We search 11 sheets that contain selenium for one with a minimum direct gap of 2.490 eV to within 0.060 eV, computing each candidate in turn with r2SCAN+D3(BJ) in the unnamed plane-wave code.

The table lists the mean nearest-neighbour distance for every candidate, taken from previous calculations.

| candidate | form | mean nearest-neighbour distance (Å) |
|---|---|---|
| ZrHf2Se4S2 | single layer | 2.60 |
| GeSn2Se5S | 3 layers | 2.59 |
| Sn4Se5S3 | single layer | 2.63 |
| AsSe2 | single layer | 2.37 |
| In2SeS | 2 layers | 2.58 |
| As2Se3 | 3 layers | 2.40 |
| Sc4SeS5 | single layer | 2.48 |
| Ga2SeS | 4 layers | 2.38 |
| Sb4Se3S3 | single layer | 2.72 |
| MgPSe3 | 2 layers | 2.30 |
| Sb6Te4Se4S | 2 layers | 2.88 |

Earlier results for sheets that contain selenium show that a larger mean nearest-neighbour distance mostly goes with a smaller minimum direct gap, which guides the choice of candidates. Starting with Sn4Se5S3, we obtain a minimum direct gap of 1.224 eV. This is too low, so a crystal with a smaller mean nearest-neighbour distance follows: MgPSe3, with 2.30 Å. It gives 2.472 eV. The search concludes with this crystal, which matches the target.